**Volume per atom of LiHS (Pmc2_1) as a function of strain along [010] under uniaxial stress**

The aim here is to find the strain along [010] under uniaxial stress at which LiHS (Pmc2_1) has a volume per atom of 15.774 Å³, within 0.020 Å³. The volume per atom was calculated with MACE-MPA-0 in MACE. Only the settings -3, -2, -1 and 0 % are accessible in these calculations.

A first run at -3 % gives 15.716 Å³. At this point the value is too low. It is known that stretching a crystal usually gives it more volume. Following this, we chose -1 %, which gives 15.926 Å³.

Fitting a straight line to the last two points gives an estimate of about -2.4 %. The next run is at the nearest available setting, -2 %, and gives 15.822 Å³. No available setting meets the tolerance. The results for -3 % and -2 %, which are neighbours, bracket the target of 15.774 Å³, and of the two, -2 % comes closest with 15.822 Å³. Linear interpolation puts the target at about -2.5 %.